Target: an effective electron mass of 0.226 mₑ, within 0.010 mₑ, among 10 crystals that contain selenium. Candidates are computed in turn with PBE in FLEUR. Structures come from an earlier relaxation with PBEsol.

From earlier calculations, the candidates have the following minimum direct gaps:

| candidate | structure | minimum direct gap (eV) |
|---|---|---|
| ZnSe | zinc blende | 1.374 |
| Pb2SeS | P3m1 | 1.143 |
| SrLi4Se2Br2 | P4/mmm | 2.670 |
| BaSe | rock salt | 2.160 |
| NaAsTeSe | R3m | 1.240 |
| CdPbSe2 | R-3m | 0.758 |
| CdPbSeS | R3m | 0.938 |
| CdPb3Se3S | R3m | 0.432 |
| Mg2SeS | R-3m | 2.763 |
| Cd3Se2S | I-4m2 | 0.734 |

Among crystals that contain selenium, those whose minimum direct gap is larger have mostly shown a larger effective electron mass in earlier results. The search uses this as a guide.

BaSe comes first. Its effective electron mass is 0.411 mₑ. This is too high. The next candidate should have a smaller minimum direct gap. Pb2SeS, at 1.143 eV, gives 0.297 mₑ. The linear estimate from the last two results is a minimum direct gap of about 0.510 eV. The closest remaining candidate is CdPb3Se3S, at 0.432 eV: 0.135 mₑ. Linear estimate: a minimum direct gap of about 0.831 eV. Nearest remaining candidate CdPbSe2 (0.758 eV), result 0.196 mₑ. A straight line through the two latest results reaches the target at a minimum direct gap of about 0.918 eV. Next is CdPbSeS, the closest left at 0.938 eV, giving 0.214 mₑ. Search closed without a match. The results so far and the search rule place the wanted crystal at a minimum direct gap between 0.938 eV and 1.143 eV, but none of the untried candidates falls in that range. The closest result was that of CdPbSeS, at 0.214 mₑ.